### Na4B2O5 (C2/c): finding the share of Na replaced by Li that gives a chosen formation energy

The question is which share of Na replaced by Li gives Na4B2O5 (C2/c) a formation energy of -2.294 eV/atom, to within 0.010 eV/atom. I answered it with PBE calculations in VASP 6.6.1. Runs are only available at 0, 12.5, 50, 87.5 and 100 %.

A first run at 0 % gives -2.097 eV/atom. The value from the first run, at the edge of the available settings, is too high. That leaves one direction only, and 50 % gives -2.184 eV/atom. Correct direction, too small a step. Next run at 100 %: -2.294 eV/atom. That is close enough, so the search stops after three runs.